**Finding a match for a specified longitudinal speed of sound among crystals of space group Pm-3m**

To find a crystal among 15 crystals of space group Pm-3m whose longitudinal speed of sound equals 4.9 km/s within 0.2 km/s, we calculated the longitudinal speed of sound candidate by candidate using PET-OMAD-S in UPET.

Earlier calculations provide the mean nearest-neighbour distance for each candidate, and these values are collected in the following table.

```json
[
  {"candidate": "Na8S3O", "mean nearest-neighbour distance (Å)": 2.6223},
  {"candidate": "Ti3GaN4", "mean nearest-neighbour distance (Å)": 2.1078},
  {"candidate": "Y4P3S", "mean nearest-neighbour distance (Å)": 2.7841},
  {"candidate": "Lu3InP", "mean nearest-neighbour distance (Å)": 2.7391},
  {"candidate": "HfTi3C4", "mean nearest-neighbour distance (Å)": 2.1961},
  {"candidate": "Y3TlC", "mean nearest-neighbour distance (Å)": 2.6315},
  {"candidate": "Sb", "mean nearest-neighbour distance (Å)": 3.0611},
  {"candidate": "AlIn3N4", "mean nearest-neighbour distance (Å)": 2.2696},
  {"candidate": "NaLi3Br4", "mean nearest-neighbour distance (Å)": 2.7854},
  {"candidate": "CaMg3S4", "mean nearest-neighbour distance (Å)": 2.6579},
  {"candidate": "Ca4Se3O", "mean nearest-neighbour distance (Å)": 2.8371},
  {"candidate": "La3ScP4", "mean nearest-neighbour distance (Å)": 2.9293},
  {"candidate": "Mg4Te3S", "mean nearest-neighbour distance (Å)": 2.8768},
  {"candidate": "Ba3CdO4", "mean nearest-neighbour distance (Å)": 2.6792},
  {"candidate": "Ta4C3N", "mean nearest-neighbour distance (Å)": 2.2119}
]
```

Earlier results for crystals of space group Pm-3m show that those with a larger mean nearest-neighbour distance mostly have a lower longitudinal speed of sound, and this trend guided the choice among the candidates.

The initial calculation, for AlIn3N4, gives 6.7 km/s.

The value exceeds the target, and we therefore selected Na8S3O, whose mean nearest-neighbour distance of 2.6223 Å is larger. Its calculation gives 5.2 km/s.

A straight line through the last two results puts the target at a mean nearest-neighbour distance of about 2.6928 Å. Of those left, Ba3CdO4 comes nearest (2.6792 Å), and it gives 4.6 km/s.

As the value lies below the target, the search continued with Y3TlC, which has a smaller mean nearest-neighbour distance of 2.6315 Å and gives 4.8 km/s.

The crystal thus meets the target of 4.9 km/s within the tolerance and is the one the search was aimed at.